### Adjusting pressure to reach a set c-axis product of resistivity and mean free path for WSi2 (I4/mmm)

Aim: find the pressure at which WSi2 (I4/mmm) has a c-axis product of resistivity and mean free path of 40.4 ×10⁻¹⁶ Ω m², within 0.1 ×10⁻¹⁶ Ω m². Calculations with PBE in Quantum ESPRESSO. Available settings for the runs: 0, 2, 4, 6 and 8 GPa. No other values can be run.

Initial setting 0 GPa. Result: 41.0 ×10⁻¹⁶ Ω m².

The starting setting was the end of the available range, and its value was too high. The search can move in one direction only. Next: 2 GPa, giving 40.4 ×10⁻¹⁶ Ω m². The target was 40.4 ×10⁻¹⁶ Ω m², and this result is within tolerance. Done.